Using PBEsol in VASP, we determine the biaxial strain in the (0001) plane at which Ba3Sc2HfO9 (P-3m1) attains a volume per atom of 14.204 Å³, to within 0.020 Å³. We compute this quantity only at -1, -0.5, 0, +0.5 and +1 %.

A first calculation at 0 % gives 14.322 Å³. The value so far is too high. Since stretching a crystal usually gives it more volume, the next run uses -0.5 %, which gives 14.244 Å³. Moving further, to -1 %, gives 14.166 Å³, as the previous step went the right way but stopped short of the target. The search ends without a match. Setting -1 % gives the closest result, 14.166 Å³, while the target of 14.204 Å³ falls between the values for -1 % and -0.5 %. Interpolating linearly, we estimate that the target corresponds to about -0.76 %.

For reference, the table below gives each run in chronological order.

| strain (%) | volume per atom (Å³) |
|---|---|
| 0 | 14.322 |
| -0.5 | 14.244 |
| -1 | 14.166 |